You wanted to know at which share of Ca replaced by Zn CaF2 (fluorite) has a band gap of 4.082 eV, to within 0.200 eV. I ran PBEsol in GPAW 26.7.0 at several settings to find out. Keep in mind that the calculations can only be done at 0, 25, 50, 75 and 100 %.

First I tried 0 % and got 7.211 eV.

After the first result came back too high at an end of the range, the search could only go one way. 50 % was next in line and returned 4.210 eV. That was close enough, so the search ended after two runs.